Target: a band gap of 1.0 eV, with a tolerance of 0.1 eV. Candidates: 12 crystals that contain bismuth. Each is calculated in turn with PBE in Quantum ESPRESSO.

The table below gives the known mean atomic mass of every candidate.

| candidate | structure | mean atomic mass (u) |
|---|---|---|
| Bi2SO2 | I4/mmm | 96.4 |
| Hg2BiCl | R3m | 161.4 |
| Sr2Ag2BiAs | P-6m2 | 112.5 |
| Cs4Ag2BiSb | Amm2 | 134.8 |
| SnBi4 | I4/mmm | 190.9 |
| Bi4As | I4/mmm | 182.2 |
| BiAsO4 | Cmcm | 58.0 |
| TaBiSe4 | I4_1/a | 117.6 |
| Cs2NaBiF6 | Fm-3m | 61.2 |
| SnPbBi2 | P3m1 | 186.0 |
| GaIn2BiSe6 | R3 | 98.2 |
| VBi2SbO8 | I-4 | 59.9 |

Among crystals that contain bismuth, a higher mean atomic mass has mostly gone with a smaller band gap in earlier results, and this guides which candidate we try.

1. The calculation for SnPbBi2, our first candidate, gives a band gap of 0.0 eV.
2. That's too low, so next is a crystal with a lower mean atomic mass: Hg2BiCl, at 161.4 u. It gives 0.0 eV.
3. Because the result is too low, Cs4Ag2BiSb is calculated next. Its mean atomic mass of 134.8 u is lower, and it yields 0.9 eV.

This is the crystal we were looking for, so the search ends here.